**Dependence of the volume per atom of Ge7Sn (Pmm2) on biaxial strain in the (001) plane**

For Ge7Sn (Pmm2), the biaxial strain in the (001) plane that gives a volume per atom of 24.99 Å³ within 0.05 Å³ is determined with GFN1-xTB, using tblite. No settings other than -1.6, -0.8, 0, +0.8 and +1.6 % can be used for runs.

The first run, at 0 %, gives 25.23 Å³. The value obtained so far is too high. Since stretching a crystal usually gives it more volume, -0.8 % was run next, and 24.99 Å³ was obtained. This lies within the tolerance of the target, and the search is stopped here.